Tuning the volume per atom of GeS (rock salt) by pressure

Target: volume per atom of GeS (rock salt) equal to 17.8 Å³ ± 0.1 Å³, varying the pressure. Method: MS2, run in GPAW 26.7.0. The set of permitted settings is restricted to 0, 2.5, 5 and 7.5 GPa.

A first calculation at 0 GPa returns 19.5 Å³. Present result: too high. Relevant relation: pressure lowers the volume per atom. Next setting: 5 GPa. Result at 5 GPa: 18.3 Å³.

The linear estimate based on the last two runs is 7.1 GPa. At 7.5 GPa, the nearest setting available, the result is 17.8 Å³. This meets the target: at 7.5 GPa the value is 17.8 Å³.